We calculate the minimum direct gap of TeO2 (P4_12_12) with SCAN+rVV10 in VASP 6.6.1 at several values of the biaxial strain in the (001) plane until it equals 3.271 eV within 0.006 eV. The search is restricted to the settings 0, +1, +2 and +3 %.

The first run, at 0 %, gives 3.346 eV. Since the first run, at an end setting, already gave a value that is too high, only one side is left. Next: +1 %, giving 3.312 eV. The last two runs, joined by a straight line, point to about +2.2 %. At +2 %, the closest available, the result is 3.268 eV. This lies within the tolerance. Done after three runs.

The table lists every run above in order of execution.

| strain (%) | minimum direct gap (eV) |
|---|---|
| 0 | 3.346 |
| 1 | 3.312 |
| 2 | 3.268 |